## Screening crystals of space group C2/m by minimum direct gap

The task: find one of 12 crystals of space group C2/m whose minimum direct gap is 5.357 eV, within 0.200 eV. We calculate candidates one by one with GLLB-SC in GPAW. We take the structures as relaxed with LDA. We already know the mean atomic mass for each candidate:

```
candidate   mean atomic mass (u)
Pb4Te2SeS                 149.38
Si3SnO8                    27.58
Al2O3                      20.39
HfSi3O8                    32.56
Sc3GaIn2N6                 43.19
Ga2O3                      37.49
ScInCu2O4                  43.86
Pb3TeSe2                  151.19
Si3GeO8                    23.74
YSc3In2N6                  44.79
AlInCu2O4                  41.61
Sc3AlIn2N6                 39.63
```

Among crystals of space group C2/m, a higher mean atomic mass mostly goes with a smaller minimum direct gap, as earlier results show. This guides our next pick.

We start with HfSi3O8. The result is 6.625 eV.

We need a lower value, so we move to a higher mean atomic mass. ScInCu2O4 has 43.86 u and gives 2.921 eV.

A straight line through the two latest results points to a mean atomic mass near 36.43 u. The remaining candidate closest to this is Ga2O3 (37.49 u). The calculation yields 4.873 eV.

Compare the remaining candidates with the range from 32.56 u to 37.49 u. The results so far and the search rule put the wanted mean atomic mass inside this range. No untried candidate lies inside it. The search therefore ends without a result. Of the crystals computed, Ga2O3 gives the closest value, 4.873 eV.